This page records a search for the biaxial strain in the (001) plane that gives MgAg3 (Cu3Au type) a volume per atom of 17.53 Å³, within 0.01 Å³. All runs were made with TPSS in VASP. Runs can be performed at the following settings only: 0, +0.5, +1 and +1.5 %.

The search is started at 0 %, where 17.46 Å³ results. It is known that stretching a crystal usually gives it more volume. With the current value too low, the search was therefore moved to +1 %, which gave 17.59 Å³. The linear estimate from the last two runs is about +0.54 %. At +0.5 %, the closest setting available, 17.53 Å³ is obtained. Since the tolerance is satisfied, the search stops at this point, after three runs.